## Density of SrCl2 (fluorite) as a function of pressure

Calculations with PET-OMat-S in UPET were used to find the pressure that brings the density of SrCl2 (fluorite) to 3.14 g/cm³ within 0.02 g/cm³. Calculations are available only at 0, 1.5, 3 and 4.5 GPa.

The first run, at 0 GPa, gives 3.01 g/cm³. The result is too low. The side of the next step is fixed by the fact that pressure raises the density, and the run at 1.5 GPa gave 3.13 g/cm³. With this result inside the tolerance, the search is complete. It required two runs.